The task is to find, among 9 films with (100) faces, a crystal whose ionisation energy is 4.9 eV, with a tolerance of 0.2 eV. Each candidate is calculated in turn using LDA in Quantum ESPRESSO. The geometries were not relaxed with the method used here but beforehand with PBE.

Earlier calculations give the band gap for every candidate, as set out in the following table.

| candidate | crystal structure | film | band gap (eV) |
|---|---|---|---|
| MgF2(100) | – | 9 Å, F at the surface | 6.142 |
| GaPO4(100) | I-4 | 10.0 Å | 3.011 |
| LiBeAs(100) | P4/nmm | 5.6 Å | 0.485 |
| ScAlO3(100) | C2/m | 10.6 Å | 2.750 |
| Si4Ge(100) | C2/m | 11.3 Å, H-capped | 1.054 |
| CaTa2O6(100) | P4_2/mnm | 9.8 Å | 2.877 |
| Si2CN4(100) | Aea2 | 13.8 Å | 3.649 |
| PdPtS2(100) | – | 9 Å, S at the surface | 0.148 |
| Al2BN3(100) | Cmc2_1 | 13.4 Å | 2.905 |

Within films with (100) faces, earlier calculations suggest that a larger band gap usually comes with a higher ionisation energy. That tendency guides which candidate is tried next.

The first candidate is Si2CN4(100), whose ionisation energy comes out as 6.9 eV.

The result is above the target. We therefore move to a smaller band gap and take Si4Ge(100) (1.054 eV), which gives 4.9 eV.

That matches the target, 4.9 eV, and the search ends here.